Reaching a wanted mean nearest-neighbour distance in MoP2 (Cmc2_1) by adjusting the thickness of a film with (010) faces

Using MACE-MPA-0 in MACE 0.3.16, we search for the thickness of a film with (010) faces at which the mean nearest-neighbour distance of MoP2 (Cmc2_1) equals 2.2577 Å to within 0.0008 Å. The only settings at which we can run the calculation are 5.6, 11.2, 16.7 and 22.3 Å.

Our first run is made at 16.7 Å and returns 2.2592 Å.

That lies above the target. With only one run we do not yet know which way to move, so we add a run at 11.2 Å, which yields 2.2633 Å.

The last step went the wrong way, so we turn to the other side, to 22.3 Å. It gives 2.2572 Å.

The result therefore lies close enough to the target of 2.2577 Å, and we stop after three runs.